### Locating a crystal with a given effective hole mass among crystals that contain niobium

We have 12 crystals that contain niobium and want one with an effective hole mass of 2.9 mₑ, give or take 0.1 mₑ. The effective hole mass is obtained from PBE calculations in Quantum ESPRESSO 7.5, for one candidate after another.

The following table collects the minimum direct gap of the candidates, as found in earlier calculations.

| candidate | structure | minimum direct gap (eV) |
|---|---|---|
| Li2NbSbO6 | Amm2 | 1.6 |
| NbAlO4 | Cmmm | 1.5 |
| NbAg3O4 | C2/c | 1.4 |
| LiNbS3 | R3c | 1.0 |
| YNbO4 | Cmmm | 2.4 |
| LiNbO3 | R3c | 3.6 |
| YMg2NbO6 | Cc | 3.6 |
| NbAlSi2O8 | I-4m2 | 3.5 |
| LiNbO3 | C2/m | 3.8 |
| K6TaNbSe16 | C2 | 0.7 |
| TaNbAl2O8 | Cm | 3.9 |
| TaNbSe5 | Pmn2_1 | 0.7 |

For crystals that contain niobium, previous results suggest that the effective hole mass is mostly larger where the minimum direct gap is larger. The choice is guided by this. We calculate NbAlO4 first and obtain 1.7 mₑ. The result lies below the target. We therefore move to NbAlSi2O8, with a larger minimum direct gap of 3.5 eV, and obtain 2.0 mₑ. To bring the value up, we pick TaNbAl2O8, whose minimum direct gap of 3.9 eV is larger. This yields 2.9 mₑ. This result is within the tolerance of the target value, so the search stops, having needed three runs.